At which biaxial strain in the (111) plane does Ge3N4 (I-43d) attain a minimum direct gap of 2.20 eV, within a tolerance of 0.03 eV? Calculations with PBE in GPAW 26.7.0 are used to answer this. The crystal structures used in these calculations had previously been relaxed with PBEsol. Calculations are available only at the following settings: -1.5, -0.75, 0, +0.75 and +1.5 %.

At +1.5 %, the starting point, the calculation returns 1.64 eV. At the extreme setting used first, the computed value is too low. The remaining settings lie on a single side, and 0 % is taken next. It gives 1.98 eV. From the last two points, a linear estimate puts the target at roughly -0.97 %. Using -0.75 %, the nearest available setting, the calculation gives 2.10 eV. The straight line through the two latest results crosses the target at about -1.38 %. Accordingly, the next run is made at -1.5 %, the closest available setting. It gives 2.19 eV. As this lies within the tolerance, the search terminates here.